### Screening crystals of two elements for a required electronic permittivity

This search covers 10 crystals of two elements. The goal is an electronic permittivity of 2.6 within 0.3, and candidates are calculated one after another using PBE+D3 in Quantum ESPRESSO 7.5. The table below lists the band gap of each candidate, taken from earlier calculations.

```
candidate           band gap (eV)
CaTe (rock salt)              1.4
NaCl (rock salt)              5.1
AlAs (zinc blende)            1.5
NaH (rock salt)               3.9
AlN (zinc blende)             3.3
LiCl (rock salt)              6.5
LiCl (wurtzite)               6.1
Al2O3 (R-3c)                  6.0
AlP (wurtzite)                1.9
AlSb (zinc blende)            1.3
```

Earlier results for crystals of two elements show that those with a larger band gap mostly have a lower electronic permittivity. We use this to guide the choice of the next candidate.

1. The first candidate is CaTe, and its electronic permittivity comes out at 6.8.
2. Since the value is too high, the next choice is NaH, whose band gap of 3.9 eV is larger. It yields 3.1.
3. Too high. We move to a crystal with a larger band gap, namely NaCl (5.1 eV), which gives 2.5.

This is close enough to the target, and the search among the candidates ends here after three runs.